The task is to pick, from 15 crystals that contain mercury, a crystal whose band gap is 1.176 eV, within 0.100 eV. The band gap is computed with HSE06 in VASP, one candidate after another.

The table below lists the mean nearest-neighbour distance of each candidate, as known from earlier calculations.

```
candidate,structure,mean nearest-neighbour distance (Å)
Mg5HgO6,P-6m2,2.0603
Mg3Hg2Se5,I-4m2,2.6057
Mn5HgSe2S4,P3m1,2.4814
HgTe,wurtzite,2.8428
Mg2HgC3N6,C2/m,1.4876
GaAgHg2Te4,I-42m,2.7144
Cd2HgC3N6,C2/m,1.5205
CdHgS2,P4/mmm,2.7395
HgTe,P6_422,2.8735
Cu2HgSnTe4,Fmm2,2.6542
Hg3PbSe4,P-43m,2.7272
MgHgS2,R-3m,2.3909
MgHgTe2,P-4m2,2.8082
Li2HgSiTe3S,Cm,2.4214
CuAgHgSiSe4,I-4,2.4060
```

To choose the next candidate, it helps that for crystals that contain mercury a larger mean nearest-neighbour distance has mostly gone with a smaller band gap in earlier results.

First up is GaAgHg2Te4, and its band gap is 0.551 eV. This is too low. Going to a smaller mean nearest-neighbour distance leads to CuAgHgSiSe4, at 2.4060 Å, which gives 0.938 eV. From a straight line through the two most recent results, the target should sit at a mean nearest-neighbour distance of about 2.2163 Å. The best match left is Mg5HgO6 at 2.0603 Å, giving 1.103 eV. This crystal matches the target within tolerance, which ends the search.